Which share of Pt replaced by Au gives Pt (fcc) a density of 19.796 g/cm³, within 0.100 g/cm³? Runs with PBEsol in VASP settle it. Calculations are limited to the settings 0, 25, 50, 75 and 100 %.

The run at 25 % comes first and returns 20.987 g/cm³. Too high. With a single point the direction is unknown, so we try 0 %, which gives 21.570 g/cm³.

A straight line through the last two results points to roughly 76 %. We take 75 %, the nearest setting available, and get 19.835 g/cm³. That meets the target 19.796 g/cm³ within the tolerance. Search complete after three runs.